For SnSeS (P2/m), we look for the strain along [001] under uniaxial stress at which the band gap comes to 1.276 eV within 0.010 eV. All runs use GLLB-SC and are done in GPAW. All calculations start from structures relaxed earlier with PBE+D3(BJ). Runs can be done at 0, +1, +2 and +3 %, but not at any setting in between or beyond.

We start at 0 % and get 1.437 eV. The value from the first run, taken at one end of the settings, is too high. Settings on one side are all that is left to try. Next comes +2 %, giving 1.270 eV. That is close enough to the target of 1.276 eV, so the search ends after two runs. Interpolation between the runs places exactly 1.276 eV at about +1.93 %.